## How strain along [010] under uniaxial stress controls the minimum direct gap of W2MoSeS5 (Cm)

For W2MoSeS5 (Cm), the minimum direct gap depends on strain along [010] under uniaxial stress. Which value gives 1.99 eV, within 0.01 eV? GFN1-xTB calculations in tblite 0.8.0 decide. Structure relaxation was done separately, with PBE+D3(BJ). The choice of settings is fixed. Calculations can be done at -2, -1, 0, +1 and +2 %, and at no other values.

First try: 0 %. This gives 2.10 eV. That is too high. One run does not show which way to go. So a second run follows at +1 %. It gives 2.05 eV. Draw a straight line through the last two results. It hits the target at about +2.2 %. We run the nearest setting, +2 %, and get 1.99 eV. Close enough. The target of 1.99 eV is reached, and the search ends after three runs.